The target is a density of 5.152 g/cm³ for YAl2GaN4 (Cmmm), with a tolerance of 0.010 g/cm³. The setting to be varied is the biaxial strain in the (010) plane. All runs use PBE in VASP. Calculations are available only at the following settings: 0, +1.5, +3 and +4.5 %.

A first calculation at +1.5 % yields 5.226 g/cm³. The current value is too high. We recall that stretching a crystal usually lowers its density. This points to +4.5 % as the next setting, and the calculation gives 5.058 g/cm³. A linear estimate from the last two results points to about +2.8 %. We take the closest setting, +3 %, and obtain 5.145 g/cm³. The target of 5.152 g/cm³ is thus met. The search required three runs.